Target: a volume per atom of 5.72 Å³ ± 0.02 Å³ for BN (zinc blende). Setting varied: biaxial strain in the (110) plane. Method: WC in GPAW 26.7.0. Runs are available only at -3, -2, -1 and 0 %.

The first run, at 0 %, gives 5.86 Å³. Because stretching a crystal usually gives it more volume, a value that is too high calls for a move toward -2 %. That run gives 5.66 Å³. From the last two runs, a straight line places the target at roughly -1.4 %, so the nearest available setting, -1 %, is run next and gives 5.76 Å³. The target of 5.72 Å³ lies between the results for the neighbouring settings -2 % and -1 %, but neither is within the tolerance. The closest is -1 %, with 5.76 Å³. A straight line between the two results reaches the target at about -1.4 %.